Candidates: 10 crystals that contain sodium. The volume per atom of each is calculated in turn with r2SCAN in VASP 6.6.1 until one reaches 27.31 Å³ within 0.70 Å³.

Each candidate's mean atomic mass is available in advance, as listed:

| candidate | mean atomic mass (u) |
|---|---|
| NaHF2 (R-3m) | 15 |
| Na3BrCl2 (P-6m2) | 37 |
| Na6CdSn2 (C2/m) | 54 |
| Na3MnPCO7 (P2_1/m) | 21 |
| Na2YS2F (Cmmm) | 36 |
| Na2ZnSiO4 (C222_1) | 25 |
| Na2AlBSe4 (I-4) | 50 |
| Na2IN (P-6m2) | 47 |
| Na2NCl (P-6m2) | 24 |
| NaBiTeSe (P3m1) | 110 |

Among crystals that contain sodium, mean atomic mass and volume per atom mostly rise together in earlier results: a higher mean atomic mass goes with a larger volume per atom. The search uses this.

Starting with Na3MnPCO7, the calculated volume per atom is 11.75 Å³. The last value is too low. Moving to a higher mean atomic mass, the next candidate is Na6CdSn2, with 54 u. It gives 28.88 Å³. A straight line through the last two results places the target at a mean atomic mass of about 51 u. Of the remaining candidates, Na2AlBSe4 is nearest, at 50 u, and gives 22.88 Å³. Search closed without a match. The results so far and the search rule place the wanted crystal at a mean atomic mass between 50 u and 54 u. None of the untried candidates falls in that interval. Closest result: Na6CdSn2, at 28.88 Å³.